## A target degree of spin polarisation near the Fermi level among crystals that contain strontium

The search covers 13 crystals that contain strontium and stops at one whose degree of spin polarisation near the Fermi level is 32.65 %, within 3.00 %. Calculations use PBEsol in Quantum ESPRESSO, one candidate per run.

For each candidate, the mean nearest-neighbour distance is already known from earlier calculations:

| candidate | mean nearest-neighbour distance (Å) |
|---|---|
| Sr2MnFeO6 (Fm-3m) | 2.053 |
| Sr2NiMoSe6 (Fm-3m) | 2.600 |
| Sr2RuSnO6 (P4/mmm) | 2.141 |
| SrMn2P2 (P-3m1) | 2.384 |
| SrCaScIrO6 (F-43m) | 2.115 |
| BaSrRu2O6 (Fm-3m) | 2.138 |
| Sr2ZrVO6 (P4/mmm) | 2.103 |
| Sr2CrAgO4 (P4/mmm) | 2.188 |
| Sr2NbFeO6 (P4/mmm) | 2.093 |
| SrTi3O6 (R32) | 1.987 |
| Sr2Fe2S2OF2 (I4/mmm) | 2.310 |
| Sr2CrCuO4 (P4/mmm) | 2.109 |
| SrCaCr2O5 (Pmmm) | 2.032 |

In crystals that contain strontium, the degree of spin polarisation near the Fermi level is mostly lower when the mean nearest-neighbour distance is larger, as earlier results show. The search uses this trend to pick candidates. For Sr2ZrVO6, the first candidate, the result is 86.20 %. The result is too high, so the next candidate has a larger mean nearest-neighbour distance: SrMn2P2, with 2.384 Å. It gives 15.06 %. From the last two results, a linear estimate puts the target at about 2.315 Å in mean nearest-neighbour distance. Among those left, Sr2Fe2S2OF2 is nearest at 2.310 Å, and its result is 31.27 %. This crystal is the one that was looked for, and the search ends after three runs.